Using Quantum ESPRESSO with PBEsol, we search for the biaxial strain in its plane that gives Pb2SeS (single layer) a minimum direct gap of 1.299 eV, accepting any result within 0.008 eV of this value. Within the present set of calculations, the setting can take only the values -1.5, -0.75, 0, +0.75 and +1.5 %, and values in between are not accessible.

We begin at 0 %, where the calculation yields 1.250 eV. This value is too low, and since a single run does not show which way to go, a second run is made at +1.5 %. It gives 1.342 eV. Fitting a straight line to the last two results suggests a setting of about +0.80 %. The run at +0.75 %, which is closest to this estimate, gives 1.295 eV. This lies within the tolerance around the target of 1.299 eV, so the search ends here after three runs.